Among 11 crystals that contain aluminium, a crystal with a shear modulus of 24.5 GPa is sought, within a tolerance of 1.0 GPa. Each candidate is calculated in turn, with PET-OMAD-S in UPET.

From previous calculations, the following values of the mean nearest-neighbour distance are known for the candidates.

```
candidate      structure  mean nearest-neighbour distance (Å)
YScAlN3               Cc                                1.985
NbAl12              Im-3                                2.747
AlIn2Sb2P          I-4m2                                2.623
Al3Sb2P            I-4m2                                2.534
TaAl2SbO8             P2                                1.903
ZnAl7             P4/mmm                                2.823
AlCu                Pmmn                                2.506
Al2Ga3Sb4As         Imm2                                2.601
AlGa3As2P2            Pm                                2.381
Al2In             I4/mmm                                2.887
Al2GaInSb2As2       Fmm2                                2.544
```

Earlier results for crystals that contain aluminium show that those with a larger mean nearest-neighbour distance mostly have a lower shear modulus. This trend guides the choice of candidates here.

For Al3Sb2P, the first candidate, the calculation gave 31.3 GPa.

The value lies above the target. The next calculation was for AlIn2Sb2P, which has a larger mean nearest-neighbour distance (2.623 Å), and the result was 24.7 GPa.

This identifies the crystal in question, and no further candidates were examined.